What pressure puts the mean nearest-neighbour distance of NbB2 (P6/mmm) at 2.0042 Å? Within 0.0006 Å is good enough. We try settings one by one with r2SCAN in the unnamed code. Runs are possible at 0, 2, 4 and 6 GPa. That's the full list.

We start at 0 GPa. That gives 2.0088 Å.

So far the value is too high. We know that pressure usually brings the atoms closer together. So the next setting is 2 GPa. It gives 2.0045 Å. That is within the tolerance. We stop here.